Which of 10 lead-doped crystals that contain sulfur has a substitution energy of 1.99 eV, within 0.20 eV? The substitution energy is calculated with PBE in VASP, one candidate at a time. We start from earlier calculations of the change in volume per atom. The table gives it for every candidate.

| candidate | crystal structure | defect | change in volume (%) |
|---|---|---|---|
| GaInCu2S4 | I-4 | Pb-doped, cell of 32 atoms | 5.649 |
| TiS | WC type | Pb-doped, cell of 36 atoms | 3.938 |
| Sc2CdS4 | I-4 | Pb-doped, cell of 35 atoms | 1.464 |
| ScAl2GaS6 | R3 | Pb-doped, cell of 30 atoms | 7.764 |
| CuSbS2 | Pnma | Pb-doped, cell of 32 atoms | 1.339 |
| AlInCu2S4 | I-4 | Pb-doped, cell of 32 atoms | 5.534 |
| Cu2ZnSnS4 | I-4 | Pb-doped, cell of 32 atoms | 5.483 |
| PdSbS | P2_13 | Pb-doped, cell of 24 atoms | 0.360 |
| Ta2Ag2Te3S3 | Amm2 | Pb-doped, cell of 30 atoms | 2.917 |
| Cu3BiS3 | P2_12_12_1 | Pb-doped, cell of 28 atoms | 0.051 |

Earlier results for lead-doped crystals that contain sulfur show that a larger change in volume per atom mostly goes with a higher substitution energy. This guides the choice among these candidates.

We start with Pb-doped PdSbS, which gives 0.19 eV.

Too low. Next comes Pb-doped Ta2Ag2Te3S3, whose change in volume per atom is larger at 2.917 %. Its result is 0.51 eV.

This is too low. The next candidate should have a larger change in volume per atom. Pb-doped Cu2ZnSnS4, at 5.483 %, gives 1.39 eV.

A straight line through the two latest results hits the target at a change in volume per atom of roughly 7.233 %. The best match left is Pb-doped ScAl2GaS6 with 7.764 %. Its value is 2.35 eV.

Since the result is too high, the next choice is Pb-doped GaInCu2S4, with a smaller change in volume per atom of 5.649 %. The calculation gives 1.82 eV.

This is within the tolerance. The search is complete.